At what strain along [001] under uniaxial stress does the reflectance at 589 nm of MgPbP2 (I-42d) come to 35.0 %, within a tolerance of 0.1 %? This is settled by calculations at the r2SCAN level in VASP 6.6.1. Calculations are, however, available only at 0, +0.8, +1.6 and +2.4 %, so the answer must be drawn from these settings alone.

The calculation at 0 % returns 36.7 %. +0.8 % is taken next, because the first run, made at the outermost setting, returned a value that was too high and so left only one direction open. The value at +0.8 % is 36.1 %. A linear estimate from the last two points places the target near +2.27 %, so the next run is at +2.4 %, the closest setting available. It gives 35.0 %. The target of 35.0 % is thereby met to within the tolerance, and the search stops here.

The calculations just described are summarised, run by run and in the order performed, in the following table.

```
strain (%)	reflectance at 589 nm (%)
0	36.7
0.8	36.1
2.4	35.0
```